Which of 10 crystals of three elements has an elastic constant C11 of 229.64 GPa, within 10.00 GPa? The elastic constant C11 is calculated for one candidate at a time with PET-OMat-S in UPET.

The following table gives the mean nearest-neighbour distance of the candidates, taken from earlier calculations.

```
candidate  structure  mean nearest-neighbour distance (Å)
NbCo6Mo        P-6m2                               2.4964
Al2Ni7Ge2      P-6m2                               2.3709
Ta2CuRu       P4/mmm                               2.7069
ZrVC2          P-6m2                               2.1373
Cd6TeSe5        P3m1                               2.7004
VGaC2            R3m                               1.9221
Ti2AlRu       P4/mmm                               2.6917
In2AuBi        F-43m                               3.2424
Li2ZnGe        F-43m                               2.6674
Co6WMo        P4/mmm                               2.5333
```

For crystals of three elements, earlier results give a useful rule: when the mean nearest-neighbour distance is larger, the elastic constant C11 is mostly lower. The choice below follows this rule.

The first candidate is ZrVC2. Its elastic constant C11 comes out as 246.31 GPa. To lower the result, we choose a larger mean nearest-neighbour distance. The candidate Al2Ni7Ge2 (2.3709 Å) gives 264.73 GPa. The result for Al2Ni7Ge2 moved away from the target, against the rule of thumb. So the mean nearest-neighbour distance does not decide everything. The search continues. To lower the result, we choose a larger mean nearest-neighbour distance. The candidate NbCo6Mo (2.4964 Å) gives 388.24 GPa. NbCo6Mo gives a result further from the target, although the rule of thumb suggested otherwise. Other factors besides the mean nearest-neighbour distance play a role. The search continues. To lower the result, we choose a larger mean nearest-neighbour distance. The candidate Ta2CuRu (2.7069 Å) gives 227.83 GPa. No further crystals need to be checked, because this result is within the tolerance. This crystal is the one that was looked for.